Sought: one of 9 crystals of space group P-4m2 with a refractive index of 2.423, within 0.010. Candidates are calculated one at a time with LDA in VASP.

Earlier calculations provide the band gap listed below for each candidate.

```
candidate	band gap (eV)
Zn2SeS	1.59
LaTaO4	1.85
Hf4TiSi2SnO16	3.76
AlBN2	2.97
LuTaO4	2.33
CdZnS2	1.36
YTaO4	2.24
ScTaO4	2.42
TaAlO4	3.00
```

For crystals of space group P-4m2, earlier results link a larger band gap to a lower refractive index in most cases. The choice follows this rule. Starting with Hf4TiSi2SnO16 gives a refractive index of 2.100. The result lies below the target, so YTaO4 is tried next, as its band gap is smaller (2.24 eV). It gives 2.441. Drawing a straight line through the two most recent results points to a band gap of roughly 2.32 eV. Among the candidates left, LuTaO4 lies closest, at 2.33 eV, and its calculation returned 2.426. That is close enough to the target, and this crystal is the one looked for.